The target is a band gap of 2.30 eV, within 0.10 eV, among 9 crystals that contain lanthanum. The band gap is obtained for one candidate at a time from r2SCAN calculations in GPAW. Values of the volume per atom, known from earlier calculations, are tabulated below for all candidates.

```
candidate   structure  volume per atom (Å³)
LaCl3           Fm-3m                  22.5
LaAl2Cu3O6       C2/m                  12.2
CsLaTa2O6       Fm-3m                  13.6
LaScAlN3         P3m1                  12.5
LaTiTeO2       P4/mmm                  18.7
LaYAl2O6        P-3m1                  12.7
La2MnAlSe6      Fm-3m                  23.9
LaYAl2O6       P4/mmm                  10.5
LaFeCo           Imma                  17.4
```

Earlier results for crystals that contain lanthanum show that those with a larger volume per atom mostly have a smaller band gap. This guides the choice of candidates. A first calculation for LaScAlN3 yields 0.28 eV. The result lies below the target. Moving to a smaller volume per atom, the next candidate is LaYAl2O6 (P4/mmm), at 10.5 Å³, and it gives 3.68 eV. A straight line through the last two results puts the target at a volume per atom of about 11.3 Å³. Of the remaining candidates, LaAl2Cu3O6 comes nearest (12.2 Å³), and it gives 2.23 eV. The search is complete, since this crystal meets the target, 2.30 eV.